In this example, the question is which of 9 point defects in crystals that contain bismuth has a maximum gap near the Fermi level of 0.9 eV, within 0.1 eV. We calculate the maximum gap near the Fermi level for one candidate at a time, using r2SCAN+D3(BJ)-ATM in the unnamed plane-wave code.

Since the change in volume per atom of each candidate was calculated earlier, we can list it right away:

| candidate | crystal structure | defect | change in volume (%) |
|---|---|---|---|
| BiSb3Te3S3 | R3m | 8.33% P | −1.6 |
| Bi2Se3 | R-3m | Ca-doped, cell of 35 atoms | −1.1 |
| Al4Bi2O9 | Pbam | Zn-doped, cell of 30 atoms | 2.1 |
| GeBiTe3 | P-31m | P-doped, cell of 30 atoms | −3.3 |
| SrBi2O6 | P-31m | Ti-doped, cell of 27 atoms | −2.3 |
| InBi3Se6 | Cm | Hf-doped, cell of 30 atoms | −0.4 |
| BiVO4 | I4_1/amd | S-doped, cell of 36 atoms | 3.8 |
| Bi2TeI | R-3m | As-doped, cell of 32 atoms | −2.5 |
| BiSbTe2Se | P-1 | P-doped, cell of 30 atoms | −1.9 |

Since earlier results for point defects in crystals that contain bismuth show that a larger change in volume per atom mostly comes with a larger maximum gap near the Fermi level, the change in volume per atom gives us a hint about where to look.

The first candidate is As-doped Bi2TeI, and its maximum gap near the Fermi level comes out as 0.3 eV.

This is too low, so a crystal with a larger change in volume per atom is taken next: Ca-doped Bi2Se3, with −1.1 %. It gives 0.9 eV.

This is the crystal we were looking for, so the search is finished.